Dependence of the minimum direct gap of Al3SbAs2 (I-4m2) on biaxial strain in the (001) plane

Calculations with PBE in VASP 6.6.1 locate the biaxial strain in the (001) plane that brings the minimum direct gap of Al3SbAs2 (I-4m2) to 1.026 eV, within 0.010 eV. Results are available solely for -2, -1, 0, +1 and +2 %.

At 0 % the result is 1.072 eV.

This is too high, and the direction is not yet known, so a second run is made at +1 %, giving 1.051 eV.

A linear estimate places the target at about +2.2 %. The run at the nearest setting, +2 %, yields 0.998 eV.

The target of 1.026 eV falls between the results of the neighbouring settings +1 % and +2 %, and the search ends without a setting that meets it. Linear interpolation suggests about +1.5 %. Of the two, +1 % is closer, with 1.051 eV.